Which of the 10 crystals that contain nickel reaches a volume per atom of 14.236 Å³, within 0.200 Å³? We answer this by calculating candidates one at a time with LDA in CP2K 2026.2.

The following table lists the mean atomic mass of each candidate, known before the search.

| candidate | structure | mean atomic mass (u) |
|---|---|---|
| CoNiSi2Ge2 | R-3m | 53.2 |
| NiAg2Sn | Pm | 98.3 |
| Ni3Pb2 | R-3m | 118.1 |
| FeNiSi2 | P2_1 | 42.7 |
| Ni3Si5As | P3m1 | 43.5 |
| Ni2SiO4 | spinel | 29.9 |
| TiNiGe | half-Heusler | 59.7 |
| Ni6BAs2 | P-62m | 57.0 |
| Al8CoNi3 | C2/m | 37.6 |
| NiSi | rock salt | 43.4 |

Among crystals that contain nickel, a higher mean atomic mass has mostly gone together with a larger volume per atom in earlier results. That trend helps decide which candidate to try next.

A first run for Ni6BAs2 yields 10.398 Å³.

The target lies higher, so we went to a crystal with a higher mean atomic mass: NiAg2Sn, at 98.3 u, which gives 15.921 Å³.

The result is above the target, which points to a crystal with a lower mean atomic mass. Next is TiNiGe (59.7 u), giving 14.076 Å³.

The result lies close enough to 14.236 Å³, which makes this crystal the one we wanted. The search ended after three runs.